This section describes a search for the biaxial strain in the (001) plane at which the calculated density of Cr2TeO6 (P4_2/mnm) equals 5.63 g/cm³ within 0.01 g/cm³. All runs used PBE as implemented in VASP. Runs are available at -0.75, 0, +0.75 and +1.5 % and at no other settings.

We began at +1.5 %, which yields 5.51 g/cm³. Because stretching a crystal usually lowers its density, a result that is too low points towards +0.75 %. The calculation at that setting gives 5.57 g/cm³. A linear estimate based on the last two points places the target near 0.00 %. We therefore ran at 0 %, the closest setting available, and obtained 5.63 g/cm³. This meets the target within the tolerance, and the search is therefore complete.